# A search for a given ionisation energy among films that contain antimony

The goal is an ionisation energy of 4.959 eV, within 0.020 eV. There are 9 films that contain antimony to choose from, and each is calculated with rSCAN in GPAW 26.7.0 only when needed. Structures were not relaxed with the method used here but earlier, with PBE.

From earlier calculations, the band gap is already known for each candidate:

| candidate | crystal structure | film | band gap (eV) |
|---|---|---|---|
| GaAlSb2(11-20) | R3m | 11.0 Å | 0.82 |
| AlSb(110) | zinc blende | 17.6 Å | 0.93 |
| GaSb(110) | – | 13 Å, Sb at the surface | 0.63 |
| AlGa2SbP2(11-20) | P3m1 | 8.1 Å | 1.21 |
| AlGaSbP(11-20) | R3m | 8.3 Å | 1.22 |
| Al3SbAsP(11-20) | P3m1 | 8.2 Å | 1.18 |
| Ga3Sb2As(110) | – | 13 Å, As at the surface | 0.63 |
| AlB2SbP2(11-20) | P3m1 | 7.2 Å | 0.52 |
| CaGa2Sb2(11-20) | R-3m | 4.4 Å | 1.02 |

The choice is guided by earlier results for films that contain antimony, where a higher ionisation energy is mostly found together with a larger band gap.

First, AlSb(110) is calculated, giving 5.119 eV.

That is too high, so the next candidate should have a smaller band gap: GaAlSb2(11-20), with 0.82 eV. It gives 4.964 eV.

This crystal matches the target of 4.959 eV within the tolerance, so it is the one we were looking for.